## Finding the biaxial strain in the (001) plane that gives SnO2 (P4_2/mnm) a wanted band gap

For SnO2 (P4_2/mnm), we look for the biaxial strain in the (001) plane that brings the band gap to 2.261 eV, within 0.020 eV. Each setting is calculated with HSE06@PBE, using GPAW. All structures used here come from an earlier relaxation with PBE. Only the following settings can be run: -2, -1, 0, +1 and +2 %.

At 0 % the result is 2.347 eV.

This is too high, and one run does not show which way to go, so a second run is made at +1 %. It gives 2.254 eV. The result falls within the tolerance. No further runs are needed.